**Crystals that contain potassium: picking a crystal by its formation energy**

The search covers 10 crystals that contain potassium. The goal is a formation energy of −2.839 eV/atom within 0.080 eV/atom, calculated for each candidate in turn with r2SCAN in VASP. The table below lists the mean nearest-neighbour distance of each candidate, taken from earlier calculations.

| candidate | mean nearest-neighbour distance (Å) |
|---|---|
| K3TaNb2B2O12 (Amm2) | 1.841 |
| K2PO3F (Pnma) | 1.855 |
| CsKCl2 (Cmcm) | 3.156 |
| CsKAg2F6 (I422) | 2.327 |
| KInTeS (Pmm2) | 2.730 |
| K2O (rutile) | 2.654 |
| K6TaNbSe8 (R3) | 2.752 |
| KInTe2 (I4/mcm) | 3.049 |
| KGe2BiO6 (I-42m) | 2.032 |
| CsRb2KZr2F12 (P3m1) | 2.213 |

The choice follows a trend from earlier results for crystals that contain potassium. Where the mean nearest-neighbour distance is larger, the formation energy is mostly higher as well.

The first candidate is KInTe2, and its formation energy comes out as −0.892 eV/atom.

Since the value exceeds the target, KGe2BiO6 comes next, with a smaller mean nearest-neighbour distance of 2.032 Å. It gives −1.617 eV/atom.

That is too high, so the next candidate has a smaller mean nearest-neighbour distance: K3TaNb2B2O12, with 1.841 Å. It gives −2.826 eV/atom.

The value is close enough to −2.839 eV/atom, so this crystal is the answer.